## Searching among crystals of space group P-6m2 for a given elastic constant C33

Among 11 crystals of space group P-6m2, the search is for a crystal with an elastic constant C33 of 330.3 GPa, within 20.0 GPa, and the candidates are taken one by one and calculated with PET-OMat-S using UPET 0.3.1. For each of the candidates, the formation energy is known from previous calculations, as summarised in the table that follows.

```
candidate,formation energy (eV/atom)
Co3Pd,0.0633
Fe2PI,0.0595
Cr3Fe3Ge2,0.0151
MgMn6Al2GaAs3,-0.1943
Ni2HgPb,0.0961
TiNbN2,-1.3445
Ta2Nb3N5,-1.1731
In2Ni3Cu,0.0094
TiTa4N5,-1.2798
ZnPd4Pb,-0.2920
HfTaAl3C4,-0.4260
```

For crystals of space group P-6m2, earlier results indicate that a higher formation energy mostly comes with a lower elastic constant C33. This relation is used to direct the search. The first candidate is MgMn6Al2GaAs3, and its elastic constant C33 is calculated to be 222.2 GPa. The result lies below the target, so the next candidate should have a lower formation energy. This is ZnPd4Pb, whose formation energy is -0.2920 eV/atom, and it yields 203.2 GPa. With ZnPd4Pb, the result moves away from the target rather than towards it, indicating that the formation energy is not the whole story. The search continues with the remaining candidates. With the value too low, the next choice is HfTaAl3C4, which has a lower formation energy of -0.4260 eV/atom and gives 328.8 GPa. The search therefore ends with this crystal, which matches the target of 330.3 GPa after three runs.